### TiSnPb2O6 (P4/mmm): finding the right pressure for a target lattice parameter a

Looking for the pressure that puts the lattice parameter a of TiSnPb2O6 (P4/mmm) at 3.9681 Å to within 0.0060 Å, using PET-OMat-S calculations in UPET. The available settings are limited to 0, 5, 10 and 15 GPa, and the answer must be sought among these.

Run 1 at 0 GPa gives 4.0621 Å. With the value too high and knowing that pressure usually shortens the lattice parameters, we step over to 5 GPa. That run gives 4.0208 Å. From a straight line through the two latest results, the target should be near 11.4 GPa. At 10 GPa, the closest option, the result is 3.9851 Å. The last step helped but didn't reach the target. Next, 15 GPa, with 3.9530 Å. This search ends without a match. The target, 3.9681 Å, lies between the results of the neighbouring settings 10 GPa and 15 GPa, and neither is close enough. 15 GPa comes nearest, giving 3.9530 Å. A linear estimate puts 3.9681 Å at roughly 12.6 GPa.